Matching a set effective electron mass across crystals that contain zinc

The search covers 9 crystals that contain zinc. Its aim is an effective electron mass of 0.152 mₑ, within 0.010 mₑ. Each step is one calculation with TPSS in Quantum ESPRESSO 7.5. Before these calculations, all structures were relaxed with r2SCAN. The following table shows the band gap for each candidate. The values come from earlier calculations.

```json
[
  {"candidate": "ZnBe2F6 (C222)", "band gap (eV)": 6.566},
  {"candidate": "ZnSiN2 (Pna2_1)", "band gap (eV)": 3.436},
  {"candidate": "ZnO (wurtzite)", "band gap (eV)": 0.917},
  {"candidate": "Ba2ZnB2O6 (R-3m)", "band gap (eV)": 4.033},
  {"candidate": "Mg3Zn2BeCd2S8 (Cmm2)", "band gap (eV)": 2.582},
  {"candidate": "ZnHgS2 (P6_3mc)", "band gap (eV)": 0.560},
  {"candidate": "Mg3Zn3Cd2S8 (Cmm2)", "band gap (eV)": 2.387},
  {"candidate": "ZnCd2HgS4 (P3m1)", "band gap (eV)": 0.814},
  {"candidate": "Mg3ZnBe2Cd2S8 (P2)", "band gap (eV)": 2.816}
]
```

The choice of candidate follows a rule for crystals that contain zinc. In earlier results, a larger band gap mostly came with a larger effective electron mass.

1. The search starts with Ba2ZnB2O6. The result is 0.458 mₑ.
2. The target is lower. Hence ZnO is tried, whose band gap is smaller at 0.917 eV. Its value is 0.158 mₑ.

This is the crystal sought. The search stops after two runs.